Goal: find, among 10 crystals of space group P3m1, a crystal whose maximum atomic spin moment is 1.90 μB within 0.20 μB. Calculations use PBE in CP2K 2026.2, one candidate at a time. Before these calculations, all crystal structures had been relaxed with PBEsol.

Densities of states near the Fermi level for each candidate, from earlier calculations:

```
candidate	DOS within 0.2 eV of the Fermi level (states/eV per atom)
Ti4MoAs4C	0.93
NiAgIr2	1.39
CoCuPt	0.90
Mn3HgTe3S	0.26
MnCrTeS	0.47
MnFe2CoGe2	0.62
MnZnCd2O4	0.08
Co2TeO	0.61
MnFe2PtGe2	0.62
Mn2PdSe2S	0.29
```

Among crystals of space group P3m1, a higher density of states near the Fermi level has mostly gone with a smaller maximum atomic spin moment in earlier results, so the choice is made with that in mind. The search starts with MnFe2CoGe2, whose maximum atomic spin moment comes out at 3.07 μB. Above target, so the next pick is Ti4MoAs4C, whose density of states near the Fermi level, 0.93 states/eV per atom, is higher. Result: 0.67 μB. The two most recent results, joined by a straight line, point to a density of states near the Fermi level of roughly 0.77 states/eV per atom. CoCuPt, with 0.90 states/eV per atom, is the nearest remaining candidate, and its calculation gave 1.79 μB. That matches the target within tolerance, and the search ends with this crystal.